For Zr3Te5S (P3m1), we look for the biaxial strain in the (0001) plane that gives a density of 6.548 g/cm³ (within 0.010 g/cm³). Calculations with PBE+D3(BJ) in the unnamed code will tell us. Keep in mind that we cannot pick any setting we like. Runs exist for -3, -2, -1 and 0 % and nothing else.

Run one, at 0 %, gives 6.372 g/cm³.

We are too low at the moment. Recall that stretching a crystal usually lowers its density. This points us to -2 %, which gives 6.554 g/cm³.

That is within the tolerance, so the search ends.